Goal of this search: a volume per atom of 10.74 Å³ for TaNbC2 (P-6m2), with a tolerance of 0.03 Å³. The setting varied is pressure. Calculations use LDA in Quantum ESPRESSO 7.5. The choice of settings is fixed. Calculations can be done at 0, 5, 10 and 20 GPa, and at no other values.

We start at 10 GPa. The result is 10.45 Å³. Our value is too low. Because pressure lowers the volume per atom, the search moves toward 0 GPa. That run gives 10.75 Å³. This is within the tolerance. The search ends. Exactly 10.74 Å³ lies at about 0.33 GPa, interpolated between runs.